Determination of the pressure at which BeS (wurtzite) attains a specified band gap

At which pressure does the band gap of BeS (wurtzite) come to 3.76 eV, to within 0.02 eV? This is answered here by PBE calculations using the unnamed plane-wave code. The available settings are restricted to -2, -1, 0, 0.3, 0.7, 1.5, 3, 5, 7.5 and 10 GPa.

At -2 GPa, a value of 3.79 eV is obtained. The first run was made at an extreme of the available settings, and the value obtained was too high. Only the settings on one side therefore remain, and 0 GPa is taken next. It gives 3.71 eV. The last two runs, joined by a straight line, put the target at roughly -1.25 GPa. The run is made at -1 GPa, the nearest available setting, and gives 3.75 eV. With this result inside the tolerance, the search is complete after three runs.